## Finding a crystal of the right maximum zone-centre phonon frequency without LO shift among crystals that contain selenium

Among 11 crystals that contain selenium, we look for one whose maximum zone-centre phonon frequency without LO shift is 180.1 cm⁻¹, allowing 10.0 cm⁻¹. Each candidate's maximum zone-centre phonon frequency without LO shift is calculated in turn using SevenNet-0+D3(BJ) in SevenNet.

For reference, the table lists the volume per atom of each candidate, taken from earlier calculations.

| candidate | structure | volume per atom (Å³) |
|---|---|---|
| Al4TeSeS2 | P3m1 | 23.98 |
| InSbTeSe2 | R3m | 27.30 |
| W2Mo2TeSe7 | P3m1 | 20.71 |
| CdSe3C | R-3c | 23.06 |
| Cd2SeS | R3m | 26.97 |
| Bi5SbSe6 | P3m1 | 29.00 |
| In2Sb2Te3Se3 | Cm | 28.26 |
| Sn3Se4S2 | P-1 | 24.13 |
| Al4Se3S | P3m1 | 24.02 |
| Hg4Te3Se | P-43m | 33.91 |
| Ga2In2Se3S | P3m1 | 26.41 |

Among crystals that contain selenium, a larger volume per atom has mostly gone together with a lower maximum zone-centre phonon frequency without LO shift in earlier results. This trend, which we apply only within crystals that contain selenium, guides our choice.

Beginning with Bi5SbSe6, we find a maximum zone-centre phonon frequency without LO shift of 168.9 cm⁻¹. Since the result is below the target, we turn to a crystal with a smaller volume per atom, namely In2Sb2Te3Se3 (28.26 Å³). It gives 174.3 cm⁻¹. This is the crystal we were looking for, so the search ends here after two runs.